This search covers 14 crystals of four elements. The goal is a net spin moment per atom of 0.220 μB, within 0.050 μB. Candidates are calculated one at a time with PBEsol in VASP.

The density of states near the Fermi level of each candidate was calculated earlier. The next table gives these values.

| candidate | structure | DOS within 0.2 eV of the Fermi level (states/eV per atom) |
|---|---|---|
| HfTi2CrN4 | Pmmm | 0.388 |
| LaMnRuSi2 | I-4m2 | 0.492 |
| CaTiMn4Si4 | C2/m | 0.566 |
| BaCaCr2O6 | P4/mmm | 0.713 |
| MnFeBi2O6 | R-3 | 0.393 |
| Ba2VBiO6 | P4/mmm | 0.228 |
| MnCo2NiB2 | Cm | 1.002 |
| SmMn2AlAs | I4mm | 2.201 |
| FeCo3Cu3Mo | P-4m2 | 1.010 |
| FeCoPb2O6 | Fm-3m | 0.584 |
| MnFeCo2Pd4 | Pmm2 | 0.779 |
| Ba2HfVO6 | P4/mmm | 0.251 |
| Sc2TiInO6 | R3 | 0.418 |
| La2ZrNiO6 | P4/mmm | 0.176 |

We know something about crystals of four elements from earlier results. Their density of states near the Fermi level and net spin moment per atom mostly rise together. So a candidate with a higher density of states near the Fermi level likely has a larger net spin moment per atom.

The first candidate is FeCoPb2O6. Its net spin moment per atom comes out as 0.549 μB. We are above the target. Next is Ba2HfVO6, with a lower density of states near the Fermi level of 0.251 states/eV per atom. Its result is 0.100 μB. By a straight line through the last two results, we need a density of states near the Fermi level of about 0.340 states/eV per atom. HfTi2CrN4 has 0.388 states/eV per atom, the nearest value left. Its result is 0.218 μB. The value agrees with 0.220 μB within the tolerance. So this crystal is the one we wanted.